The question is which share of Se replaced by Te brings the film height of GeSeS (single layer) to 3.03 Å, within 0.07 Å. Calculations with LDA in GPAW answer it. The available settings are 0, 25, 50 and 75 %. No others can be run.

The search starts at 75 %. The result is 3.28 Å. The first setting lay at the edge of the range. The resulting value was too high. The search could only continue in one direction. It continued with 25 %. The value there is 3.24 Å. The last step went the right way, but not far enough. The next run goes further, to 0 %. It gives 2.90 Å. No available setting hits 3.03 Å within the tolerance. The target lies between the results for 0 % and 25 %. The closest is 0 %, with 2.90 Å. Interpolating linearly between 0 % and 25 % gives about 10 %.